Search over pressure for a specified band gap of AlCdS2Cl (P2/m)

The aim is to establish, by r2SCAN+D3(BJ) calculations in GPAW, the pressure at which the band gap of AlCdS2Cl (P2/m) equals 1.921 eV to within 0.010 eV. Calculations can only be run at the following settings: 0, 1.5, 3 and 4.5 GPa.

The initial run was made at 0 GPa and gave 1.844 eV. The first result, taken at the end of the range, falls short of the target. That leaves settings on one side only, and 1.5 GPa is tried next, giving 1.916 eV. This is within tolerance of the target, so the search ends after two runs.